## Screening of crystals that contain tin by longitudinal speed of sound

The task is to find a crystal with a longitudinal speed of sound of 6.20 km/s, within 0.10 km/s, among 12 crystals that contain tin. Calculations run one by one with r2SCAN+rVV10 in VASP.

Earlier calculations give the mean nearest-neighbour distance for every candidate. These values are listed here.

| candidate | structure | mean nearest-neighbour distance (Å) |
|---|---|---|
| ZrSn3O8 | R-3 | 2.07 |
| GeSnN2 | R-3m | 2.29 |
| Si7Sn | I-42m | 2.38 |
| Mg2Sn | antifluorite | 2.92 |
| SnS | Pnma | 2.63 |
| SiGeSn2 | P-4m2 | 2.62 |
| MgSnTe2 | P4/mmm | 3.07 |
| SnS | rock salt | 2.89 |
| SnC | zinc blende | 2.18 |
| SnSb | rock salt | 3.06 |
| SnS2 | Fd-3m | 2.57 |
| Sn3Te2Se | P-3m1 | 3.09 |

The search relies on earlier results for crystals that contain tin. In these, the longitudinal speed of sound is mostly lower where the mean nearest-neighbour distance is larger.

The search starts with MgSnTe2, which gives 3.97 km/s. The value is too low, so the search moves to a smaller mean nearest-neighbour distance. SnS2 has 2.57 Å, and its result is 4.54 km/s. That is too low. Next comes a crystal with a smaller mean nearest-neighbour distance: ZrSn3O8, at 2.07 Å. It gives 7.45 km/s. The two latest results on a straight line point to a mean nearest-neighbour distance near 2.28 Å. Of the remaining crystals, GeSnN2 is closest, with 2.29 Å. It gives 6.18 km/s. This is the crystal the search was for. The search ends.